**Biaxial strain in the (001) plane as a control on the volume per atom of LiBe2SiGe (P4/nmm)**

At which biaxial strain in the (001) plane would the volume per atom of LiBe2SiGe (P4/nmm) come to 14.16 Å³, within 0.02 Å³? We answered this with PBE runs in GPAW 26.7.0. The available runs covered -1.5, -1, -0.5 and 0 % and no other settings.

The search began at -1 %, with a result of 14.04 Å³. The result so far was too low. It is known that stretching a crystal usually gives it more volume, so 0 % was chosen next and gave 14.28 Å³. From a straight line through the last two points, the target lay at about -0.50 %. The run at -0.5 %, the nearest setting, gave 14.16 Å³. The value was within the tolerance, which ended the search.